## The volume per atom of Ge (diamond) as a function of strain along [001] under uniaxial stress

At which strain along [001] under uniaxial stress does the volume per atom of Ge (diamond) reach 23.04 Å³, within 0.02 Å³? Calculations with r2SCAN in GPAW are used to answer this. Calculations are available at -2, -1, 0, +1 and +2 % and at no other settings.

The search opens with a run at +2 %, which gives 23.14 Å³. It is known that stretching a crystal usually gives it more volume. Given a value that is too high, the search turns to +1 %, where the result is 23.03 Å³. That is close enough to the target of 23.04 Å³, so no further run is needed. An interpolation between the runs places the exact value of 23.04 Å³ at about +1.09 %.